Calculations with r2SCAN in GPAW are used to search 13 crystals that contain cobalt for one whose volume per atom comes to 16.4 Å³, allowing a deviation of 0.2 Å³, with one candidate calculated at a time.

The mean atomic mass of each candidate is already known and is listed in the table below.

| candidate | structure | mean atomic mass (u) |
|---|---|---|
| CoNiSi2 | Pmc2_1 | 43 |
| Al6CoRhRu4 | P4mm | 61 |
| TiAlCo4 | F-43m | 52 |
| CoCu2GeTe4 | I-42m | 96 |
| NbCo2Ir | Heusler | 101 |
| TiTaCo3Ru3 | P4mm | 89 |
| CoCuSn2 | P-3m1 | 90 |
| MgCo6P4 | P-6m2 | 46 |
| Nb6CoCu | Pm-3 | 85 |
| CoNiPt2Ge4 | Pm | 100 |
| AlCo4Si3Ge4 | I-42m | 53 |
| AlCoGe | half-Heusler | 53 |
| Co5Pd | P-3m1 | 67 |

For crystals that contain cobalt, earlier results indicate that a higher mean atomic mass mostly comes with a larger volume per atom. This relation is used to direct the search.

Starting with CoNiSi2, the calculation gives a volume per atom of 11.8 Å³. Because the value is below the target, Al6CoRhRu4 is tried next, since its mean atomic mass of 61 u is higher. It returns 13.0 Å³. The result is too low, so a candidate with a higher mean atomic mass is needed, and Nb6CoCu, at 85 u, gives 16.4 Å³. With this result, the crystal in question is identified as the one that was sought, after three runs in total.